Suppose we need the volume per atom of MnCoPd2 (Pmmm) to be 13.98 Å³, within 0.04 Å³. Calculations with PBE in VASP tell us which biaxial strain in the (100) plane achieves this. Calculations are available only at the following settings: -1.2, 0, +1.2 and +2.4 %.

At 0 %, the first run gives 14.09 Å³.

With the result too high, we can rely on a simple physical fact: stretching a crystal usually gives it more volume. The setting that this suggests next is -1.2 %, and it gives 13.89 Å³. No available setting reaches the target of 13.98 Å³ within the tolerance. The neighbouring settings -1.2 % and 0 % give results on either side of the target, but both fall outside it. The closest is -1.2 %, with 13.89 Å³. A straight line between the two results would reach the target at about -0.7 %.